# The mean nearest-neighbour distance of NbP2 (C2/m) as a function of thickness of a film with (100) faces

For NbP2 (C2/m), the thickness of a film with (100) faces is sought at which the mean nearest-neighbour distance comes to 2.3402 Å, with a tolerance of 0.0040 Å. Each run uses PET-MAD-S 1.6 as implemented in UPET 0.3.1. The available runs are restricted to the settings 3.9, 7.7, 11.6 and 15.4 Å.

The search starts at 7.7 Å, where the result is 2.4005 Å. The value is too high, but one run alone does not indicate the direction of change, so a second run follows at 15.4 Å, giving 2.4259 Å. Since the last step increased the distance to the target, the setting is changed to 3.9 Å, on the opposite side. The result is 2.3393 Å. The result agrees with the target of 2.3402 Å within the tolerance, so no further run is needed.